We look for a crystal with a formation energy of −0.30 eV/atom, allowing 0.06 eV/atom. There are 9 candidates, all crystals that contain titanium. The calculations use PBE in SIESTA, one candidate at a time. Earlier calculations provide the volume per atom. The table shows it for each candidate.

| candidate | volume per atom (Å³) |
|---|---|
| TiNb2N3 (P-6m2) | 10.62 |
| TiNbPb2O6 (P4/mmm) | 13.10 |
| TiAl6W (P4/mmm) | 15.49 |
| Ti3Ir (Pm-3n) | 15.79 |
| TiNbRu2 (P4/mmm) | 15.35 |
| Zr2TiNbN4 (Cmmm) | 11.28 |
| Ti7NiSi8 (Pm) | 14.70 |
| TiIr2RuO8 (Pmmm) | 10.81 |
| Hf3Ti3Al2Ni (Amm2) | 18.14 |

Among crystals that contain titanium, earlier results link volume per atom and formation energy. A larger volume per atom mostly means a higher formation energy. We pick candidates on that basis.

The calculation for Ti7NiSi8 comes first. It gives a formation energy of −0.65 eV/atom. The value is too low. A larger volume per atom should help, so we try Ti3Ir (15.79 Å³). It gives −0.57 eV/atom. This is too low, so we need a larger volume per atom. Hf3Ti3Al2Ni has 18.14 Å³. Its result is −0.29 eV/atom. This crystal matches the target. The search ends.